This search looks for the pressure at which the change in volume per atom of CaTiO3 (cubic perovskite) equals −5.13 %, to within 0.20 %. All runs are done with LDA in CP2K. A run can be set up at 4, 8, 12 and 16 GPa, but not at any other setting.

At 8 GPa, the first value is −3.51 %. Too high so far. To learn the direction, a second run is made at 4 GPa, giving −1.84 %. A straight line through the last two points crosses the target at about 11.9 GPa. Of the available settings, 12 GPa is nearest. It gives −5.05 %. This result is close enough to the target, so no further run is needed.